Using PBEsol in Quantum ESPRESSO 7.5, calculate the volume per atom of 12 crystals of space group I4/mmm that contain oxygen one by one until one comes to 16.752 Å³ within 0.600 Å³. Before starting, the mean atomic mass of each crystal is available, as follows.

| candidate | mean atomic mass (u) |
|---|---|
| BaTa2Bi2O9 | 76 |
| Ba2In2O5 | 65 |
| Ba4As2O | 102 |
| VO2 | 28 |
| Bi2TeO2 | 116 |
| La2ZnO4 | 58 |
| Mg4ZnO5 | 24 |
| Hf2TiN2O | 75 |
| BaZrNbPbO6 | 62 |
| Ca4Bi2O | 85 |
| Ba2ZrO4 | 61 |
| Ba2SrTi4PbO12 | 48 |

Earlier results for crystals of space group I4/mmm that contain oxygen show that those with a higher mean atomic mass mostly have a larger volume per atom. Used this to choose the next candidate.

Began with Ba2SrTi4PbO12 and got 12.259 Å³.

Going to a higher mean atomic mass because the value is too low: Ba2In2O5, mean atomic mass 65 u, result 16.840 Å³.

Match found: this is the crystal that was looked for. Search closed.